Finding the right biaxial strain in the (0001) plane for a chosen density of states near the Fermi level in Co2Ni3Pd (P3m1)

We set out to find which biaxial strain in the (0001) plane gives Co2Ni3Pd (P3m1) a density of states near the Fermi level of 1.18 states/eV per atom, within 0.01 states/eV per atom, by calculating with PBEsol in VASP. The calculations can only be run at a fixed set of settings, however: -4.5, -3, -1.5 and 0 %.

At 0 %, the starting point, the result is 1.22 states/eV per atom. The search began at an extreme setting, and the result came out too high. That leaves settings on one side only. Trying −3 % next gives 1.14 states/eV per atom. The linear estimate from the two latest runs is about −1.5 %. Running at −1.5 %, the nearest possible setting, gives 1.18 states/eV per atom. That lies within the tolerance, and no further runs are needed.